**Volume per atom of Co (hcp) as a function of pressure: locating a target value**

The aim is to find the pressure at which the volume per atom of Co (hcp) reaches 10.78 Å³, to within 0.02 Å³. This is answered with PBE calculations in the unnamed plane-wave code. Calculations can be run only at the following settings: -2, -1, 0, 0.3, 0.7, 1.5, 3, 5, 7.5 and 10 GPa.

The search begins at 7.5 GPa, where the value is 10.50 Å³. The value so far is too low. Since pressure lowers the volume per atom, the next setting lies on the side this indicates, and 0.7 GPa gives 10.82 Å³. The last two points, joined by a straight line, meet the target at around 1.55 GPa. Taking the nearest available setting, 1.5 GPa, the result is 10.78 Å³. With this the target of 10.78 Å³ is met to within tolerance, and no further runs are needed.